The task is to pick from 9 films with (100) faces the one whose ionisation energy comes within 0.08 eV of 5.18 eV. Calculations with TPSS in VASP 6.6.1 are run for one candidate at a time. The calculations were done on structures relaxed beforehand with a separate method, PBEsol.

From earlier calculations we have the band gap for each candidate. These values are shown below.

| candidate | crystal structure | film | band gap (eV) |
|---|---|---|---|
| AlPO4(100) | I-4 | 10.1 Å | 4.3 |
| ZrTiO4(100) | Pmma | 7.8 Å | 2.5 |
| Sr2Li2TeC(100) | Pmn2_1 | 8.2 Å | 0.3 |
| HfO2(100) | – | 7 Å, O at the surface | 3.8 |
| Ga2InN3(100) | Cmc2_1 | 14.9 Å | 1.2 |
| HgCdTe2(100) | Pmn2_1 | 6.9 Å | 1.6 |
| Al3SbAs2(100) | Imm2 | 10.3 Å | 0.7 |
| ZnCl2(100) | Pna2_1 | 9.6 Å | 3.6 |
| Ag2Se(100) | P2_12_12_1 | 9.0 Å | 1.1 |

To guide the choice, we use what earlier results for films with (100) faces show, namely that a larger band gap usually comes with a higher ionisation energy.

For Ga2InN3(100), our first candidate, the result is 6.00 eV. Since the result is too high, we choose Sr2Li2TeC(100), whose band gap of 0.3 eV is smaller. The calculation gives 2.33 eV. If the last two results are joined by a straight line, the target falls at a band gap of about 1.0 eV. The remaining candidate closest to this is Ag2Se(100), with 1.1 eV, and we find 5.21 eV. With this result the search ends, since the crystal matches the target of 5.18 eV.